We want to find the biaxial strain in the (11-20) plane at which Si3GeSnC3 (P3m1) attains a density of 4.70 g/cm³, to within 0.01 g/cm³. This is done with a series of calculations using GFN1-xTB in tblite 0.8.0. Runs can be made at -1.2, 0, +1.2 and +2.4 %, but not at values in between or beyond these.

At 0 %, the initial run gives a value of 4.62 g/cm³. The result up to this point is too low. It is known that stretching a crystal usually lowers its density, so the setting has to be shifted accordingly, and with -1.2 % the calculation gives 4.70 g/cm³. This meets the target of 4.70 g/cm³ within the tolerance, and so the search is finished.